This brief searches 10 crystals that contain indium for a band gap of 0.512 eV within 0.050 eV. Candidates are calculated one by one with HSE03 in VASP. All structures were relaxed with r2SCAN before these calculations.

Listed below is the mean atomic mass of each candidate, known beforehand.

| candidate | mean atomic mass (u) |
|---|---|
| Ga3InSb4 (P-4m2) | 101.4 |
| In5As4P (Imm2) | 90.5 |
| YScIn2N4 (P4mm) | 52.4 |
| In5Sb3P2 (Imm2) | 100.1 |
| In2AsP (P-4m2) | 83.9 |
| InSb (zinc blende) | 118.3 |
| GaIn2Sb3 (Cc) | 110.8 |
| InPO4 (I4_1/amd) | 35.0 |
| In2BBi2P (I-4m2) | 114.9 |
| In2Ge2Te4S (Cm) | 101.9 |

Earlier results for crystals that contain indium show that those with a higher mean atomic mass mostly have a smaller band gap, which guides the choice.

A first calculation, for YScIn2N4, gives 1.450 eV. That is too high. The next candidate has a higher mean atomic mass: In2AsP (83.9 u), which gives 0.686 eV. By a linear estimate, the target corresponds to a mean atomic mass of about 91.1 u. Of the remaining candidates, In5As4P is closest at 90.5 u. Its result is 0.410 eV. Search closed without a match. On the results so far and the rule guiding the search, the wanted crystal should have a mean atomic mass between 83.9 u and 90.5 u, but none of the untried candidates falls within that range. The nearest result was that of In5As4P, at 0.410 eV.